### Finding the biaxial strain in the (001) plane that gives Ba2SrTi3O9 (Cmmm) a target strain normal to the plane

Goal of this workflow: a strain normal to the plane of -2.12 % (within 0.20 %) for Ba2SrTi3O9 (Cmmm), reached by adjusting the biaxial strain in the (001) plane. Each run is a SevenNet-l3i5 calculation in SevenNet. You can choose from -3, -1.5, +1.5 and +3 %. Other settings cannot be run.

The first run, at -1.5 %, gives 1.17 %. The current result is too high. It is known that a crystal that is stretched in a plane usually gets thinner across it, so the search continues with +1.5 %. This gives -1.06 %. Drawing a straight line through the last two points puts the target near +2.9 %. We run at +3 %, the closest setting we can use, and get -2.01 %. That is close enough to -2.12 %, and the search ends after three runs.

The table below lists every run described above, in the order they were carried out.

```
strain (%)  normal strain (%)
-1.5                     1.17
1.5                     -1.06
3                       -2.01
```